# Which pressure puts the volume per atom of HfTeSe (C2/m) where I want it

Question for this entry: at which pressure does the volume per atom of HfTeSe (C2/m) come to 27.11 Å³ (within 0.20 Å³)? I answer it with rVV10 runs in the unnamed plane-wave code. My runs have to be done at one of 0, 2, 4 and 6 GPa.

I started at 0 GPa and got 28.82 Å³. So far the result is too high. I know that pressure lowers the volume per atom, so the next setting to try was 4 GPa. It gave 26.13 Å³. The linear estimate from the last two runs is about 2.5 GPa. I used 2 GPa, the closest setting, and got 27.24 Å³. Close enough to 27.11 Å³. Search done.